## Which of the crystals of space group P4/nmm has the wanted elastic constant C12

We have 9 crystals of space group P4/nmm. We want one whose elastic constant C12 is 188.5 GPa, give or take 4.0 GPa. Candidates are calculated one by one with PBE in CP2K 2026.2. Earlier calculations give the volume per atom of each candidate. They are listed below.

| candidate | volume per atom (Å³) |
|---|---|
| LaAgBiSb | 28.3 |
| WSiAs | 15.7 |
| ZrSeO | 15.3 |
| LaHS | 18.2 |
| PdIrGe | 16.1 |
| CdPtPb | 24.6 |
| NaSnSb | 34.4 |
| ZrSiSe | 18.7 |
| WO3 | 14.0 |

Earlier results for crystals of space group P4/nmm show a pattern. Those with a larger volume per atom mostly have a lower elastic constant C12. This guides our choice.

PdIrGe comes first. Its elastic constant C12 is 120.2 GPa.

A smaller volume per atom should bring the value up. So we try WO3, at 14.0 Å³. The result is 187.6 GPa.

That matches 188.5 GPa. The search ends after two runs.